The question is at which biaxial strain in the (001) plane the density of SnO2 (I4_1/amd) comes to 6.105 g/cm³, within 0.010 g/cm³. It was answered by calculations with PBEsol using the unnamed plane-wave code. Calculations can be performed only at the following settings: -1.2, 0, +1.2 and +2.4 %.

Initially, a value of 6.070 g/cm³ was obtained at 0 %.

The result up to this point was too low. This, together with the fact that stretching a crystal usually lowers its density, led to −1.2 % being calculated next, and 6.130 g/cm³ was obtained.

The search was concluded without success. Neighbouring settings −1.2 % and 0 % give results on either side of 6.105 g/cm³, but outside the tolerance. A linear estimate puts the target at roughly −0.7 %, while the best available result is 6.130 g/cm³, for −1.2 %.